# Screening crystals of space group P4mm that contain carbon by elastic constant C33

The question here is which of 10 crystals of space group P4mm that contain carbon has an elastic constant C33 of 149 GPa, within 20 GPa. The elastic constant C33 is calculated one candidate at a time with PET-OMat-S in UPET. Earlier calculations give the formation energy for every candidate, as shown in the following table.

| candidate | formation energy (eV/atom) |
|---|---|
| TaNbW2CN3 | -0.448 |
| KIn2SbC | 0.497 |
| MgV2C2 | 0.000 |
| CaV2C2 | -0.166 |
| SrV2C2 | -0.149 |
| Y3Ti3Al2C2 | -0.366 |
| Na2Zn2SeC | -0.027 |
| Hf2TaNbCN3 | -1.236 |
| HfNb5CN5 | -1.047 |
| Hf3Nb3CN5 | -1.282 |

Earlier results for crystals of space group P4mm that contain carbon show that those with a higher formation energy mostly have a lower value of the elastic constant C33. This was used to guide the choice of candidates.

KIn2SbC is calculated first, with a result of 24 GPa. The result lies below the target, so MgV2C2 is tried next, as its formation energy is lower (0.000 eV/atom). It gives 125 GPa. A straight line through the two latest results points to a formation energy near -0.118 eV/atom. The remaining candidate closest to this is SrV2C2 (-0.149 eV/atom). The calculation yields 139 GPa. This is within the tolerance of the target, so this crystal is the one that was looked for.